## Matching a target effective hole mass within crystals that contain selenium

Search among 12 crystals that contain selenium for an effective hole mass of 0.116 mₑ within 0.010 mₑ, calculating one candidate at a time with PBE in CP2K 2026.2.

Earlier calculations give the minimum direct gap of each candidate:

```
candidate	minimum direct gap (eV)
Zn3Cd5SeS7 (P3m1)	0.62
Lu2CdSe4 (spinel)	0.63
CdPb3Se4 (C2/m)	0.79
BaSe (rock salt)	2.17
Cd5Te4Se (R3m)	0.33
WSe3 (P4/ncc)	0.60
Mg6TeSe5 (P3m1)	1.39
MgHfZnSe4 (C2/m)	1.16
Sr2Zr2Se3O3 (Pmmm)	0.80
CdSe (zinc blende)	0.47
ZnCd7Se8 (P3m1)	0.51
Zn3Cd3Se2S4 (P3m1)	0.67
```

Among crystals that contain selenium, a larger minimum direct gap has mostly gone with a larger effective hole mass in earlier results. The choice follows this.

Run 1 is MgHfZnSe4, with effective hole mass at 0.376 mₑ.

The result is too high, so Lu2CdSe4 follows, its minimum direct gap smaller at 0.63 eV. Result 0.289 mₑ.

This is too high, so a crystal with a smaller minimum direct gap is taken next: Cd5Te4Se, whose minimum direct gap is 0.33 eV. It gives 0.121 mₑ.

It is within tolerance, so this is the crystal sought.